At which share of Sb replaced by As does the lattice parameter c of Ga3InSb4 (Amm2) reach 11.9635 Å, within 0.0400 Å? Calculations with PBE in Quantum ESPRESSO can answer this. Runs were possible at a fixed set of settings only. These were 0, 25, 50, 75 and 100 %.

A first calculation at 0 % gives 12.6334 Å. A value that is too high at an end of the range leaves just one direction to go. So the search moves to 50 %. This run gives 12.2027 Å. A straight line through the last two runs hits the target at about 78 %. The nearest available setting is 75 %. It gives 11.9885 Å. The value is within the tolerance. No further runs are needed.